Finding the biaxial strain in the (100) plane for a target volume per atom in Al3Ga4As7 (Cm)

We look for the biaxial strain in the (100) plane at which Al3Ga4As7 (Cm) has a volume per atom of 23.2 Å³. A deviation of up to 0.1 Å³ is accepted. The calculations use MACE-MPA-0 in MACE. The available settings are limited to -2.4, -1.2, 0, +1.2 and +2.4 %.

At -2.4 %, the first run gives 22.8 Å³. At this point the value is too low. The relevant fact is that stretching a crystal usually gives it more volume. This points to 0 % as the next setting. The run gives 23.5 Å³.

By a linear estimate, the target lies at about -1.0 %. We take the nearest available setting, -1.2 %. The result is 23.2 Å³. This value is close enough to 23.2 Å³. The search ends after three runs.

The following table collects every run described so far. The rows follow the order of the calculations.

| strain (%) | volume per atom (Å³) |
|---|---|
| -2.4 | 22.8 |
| 0 | 23.5 |
| -1.2 | 23.2 |